## How the lattice parameter c of TaNbCo6 (P4/mmm) depends on pressure: status of the search

The aim of this search is the pressure that brings the lattice parameter c of TaNbCo6 (P4/mmm) to 7.20 Å within 0.01 Å. All runs use PBE in GPAW 26.7.0. Runs are possible only at 0, 4, 8, 12 and 16 GPa, so the answer has to come from these settings.

At 0 GPa I get 7.27 Å.

The value so far was too high. Since pressure usually shortens the lattice parameters, I moved to 8 GPa, on the side this points to, and obtained 7.20 Å.

This meets the target within the tolerance, so I concluded the search after two runs.